Finding which of the 9 point defects in crystals that contain germanium has a defect formation energy of 2.467 eV, within 0.300 eV, meant calculating the candidates one after the other, which I did with PBEsol in VASP 6.6.1.

The table below lists the maximum shift of a host atom of each candidate, taken from earlier calculations.

```
candidate	crystal structure	defect	max. shift of a host atom (Å)
Si5GeSnC5	Cm	Si vacancy (site 2 of 5), cell of 35 atoms	0.434
Si2GeSnC4	Pm	C vacancy (next to 1 Ge, 1 Si and 2 Sn), cell of 31 atoms	0.230
Si2Ge4SnPb	I-4	Si interstitial, cell of 33 atoms	0.165
Si2GeSn3N8	Pm	Si vacancy (site 1 of 2), cell of 27 atoms	0.596
GeSn3O8	Pmmm	O vacancy (site 3 of 4), cell of 23 atoms	0.317
GeO2	P4_12_12	Ge vacancy, cell of 23 atoms	0.727
ZrHfGe2O8	I-4	H interstitial, cell of 25 atoms	0.268
SiGe5N8	R-3m	N vacancy (next to 4 Ge), cell of 27 atoms	0.153
Si3Ge2SnN8	Pm	Ge vacancy (site 2 of 2), cell of 27 atoms	0.422
```

Since earlier results for point defects in crystals that contain germanium show that a larger maximum shift of a host atom mostly comes with a higher defect formation energy, I let this guide the choice.

1. I started with the O vacancy in GeSn3O8, whose defect formation energy came out at 4.110 eV.
2. Being too high, the result pointed to a crystal with a smaller maximum shift of a host atom. That was the C vacancy in Si2GeSnC4, at 0.230 Å, with a result of 0.951 eV.
3. The last two results, joined by a straight line, point to a maximum shift of a host atom of about 0.272 Å. Among the remaining crystals the H interstitial in ZrHfGe2O8 is closest, with 0.268 Å, and it gave 2.429 eV.

This is therefore the crystal the search was meant to find, reached after three runs.